The target is a strain normal to the plane of −0.596 % for MoS2 (P6_3/mmc), with a tolerance of 0.100 %. Runs with MACE-MPA-0+D3(BJ) in MACE are made at different values of the biaxial strain in the (0001) plane until it is met. Runs can be carried out at -3, -1.5, +1.5 and +3 %, and at no other setting.

The search begins at +3 %, which yields −1.319 %. So far the value is too low. The relevant fact is that a crystal that is stretched in a plane usually gets thinner across it. Accordingly, +1.5 % is tried next. Its result is −0.665 %. This lies within the tolerance of the target, and the search ends.